Among 12 crystals that contain carbon, we look for one with a density of 11.763 g/cm³, to within 0.400 g/cm³. Each candidate is calculated in turn, with MACE-MPA-0 in MACE. The mean atomic mass is already known for every candidate, as listed below.

| candidate | structure | mean atomic mass (u) |
|---|---|---|
| Hf2Si6GeC7 | P3m1 | 42.64 |
| Hf2CO | R-3m | 96.25 |
| Ge2Sn5C3 | R3m | 77.48 |
| Nb2CN | Pmmm | 52.96 |
| LaPt2B2C | I4/mmm | 93.78 |
| RuWCN | Pmm2 | 77.73 |
| HfTa2WC4 | R3m | 96.53 |
| Lu2CoIrC2 | Pmmm | 104.19 |
| Nb3Mo3C4 | P4mm | 61.46 |
| Sc5MnAl2C2 | I4/mmm | 35.77 |
| TaWC2 | P4/mmm | 97.20 |
| HgPd3C | Pm-3m | 106.37 |

Earlier results for crystals that contain carbon show that those with a higher mean atomic mass mostly have a higher density. We use this to guide the choice.

First up is Nb2CN, with a density of 7.855 g/cm³. Too low, so we move to a higher mean atomic mass and try Ge2Sn5C3 (77.48 u), which gives 6.066 g/cm³. For Ge2Sn5C3, the value went the wrong way despite the rule of thumb. Clearly the mean atomic mass does not decide everything, and the search continues. Since the result is below the target, we pick HgPd3C, with a higher mean atomic mass of 106.37 u. Result: 12.148 g/cm³. That matches 11.763 g/cm³ within the tolerance, so this crystal is our answer.